This search sought the biaxial strain in the (001) plane giving PbZrO3 (Amm2) a mean nearest-neighbour distance of 2.1138 Å, within 0.0010 Å. All runs used PBE with Quantum ESPRESSO 7.5. Runs were possible only at -2.4, -1.2, 0, +1.2 and +2.4 %.

The first run, at -1.2 %, gave 2.1030 Å. The last value came out too low. As stretching a crystal usually moves its atoms apart, the appropriate side was clear, and +1.2 % produced 2.1172 Å. The target lay between the results at -1.2 % and +1.2 %, so the next run was at 0 %, between them. It gave 2.1102 Å. No setting met the tolerance. The target of 2.1138 Å lay between the results for 0 % and +1.2 %, two neighbouring settings, but neither result came within the tolerance. The closest was +1.2 %, at 2.1172 Å. A linear interpolation between the two results reached the target at about +0.6 %.